Using PBE+D3(BJ) in the unnamed plane-wave code, the maximum zone-centre phonon frequency without LO shift is calculated for one candidate after another, in order to find which of 8 crystals of space group P2 reaches 407.5 cm⁻¹ within 7.0 cm⁻¹.

The table below lists the mean nearest-neighbour distance of each candidate, as obtained in earlier calculations.

| candidate | mean nearest-neighbour distance (Å) |
|---|---|
| ScNbCl8 | 2.35 |
| ZrHfF8 | 2.12 |
| ZrHfCl8 | 2.39 |
| ZrHfI8 | 2.77 |
| HfTiCl8 | 2.32 |
| ScVCl8 | 2.28 |
| ZrHfBr8 | 2.55 |
| ScTaCl8 | 2.34 |

Among crystals of space group P2, the maximum zone-centre phonon frequency without LO shift has in earlier results mostly fallen as the mean nearest-neighbour distance rises, and the search is guided accordingly.

The first crystal calculated is ZrHfCl8, with a result of 391.4 cm⁻¹.

To raise the result, the search moves to a smaller mean nearest-neighbour distance: ScTaCl8, with 2.34 Å, gives 405.9 cm⁻¹.

As this agrees with the target value of 407.5 cm⁻¹ within the tolerance, this crystal is the one sought.